### A search over the biaxial strain in the (0001) plane for a desired volume per atom in AlIn4P5 (R3m)

At which biaxial strain in the (0001) plane does the volume per atom of AlIn4P5 (R3m) come to 24.520 Å³, within a tolerance of 0.050 Å³? Calculations with PBE, carried out in VASP 6.6.1, are used to answer this. Runs were possible at -3, -2, -1 and 0 % only, and the discussion below is confined to these settings.

The search begins at -1 %, where the result is 24.885 Å³.

At -2 %, the calculation gives 24.523 Å³. This setting was selected because the preceding value was too high and because stretching a crystal usually gives it more volume. At -2 %, the calculation gives 24.523 Å³, which satisfies the target of 24.520 Å³. In total, two runs were required.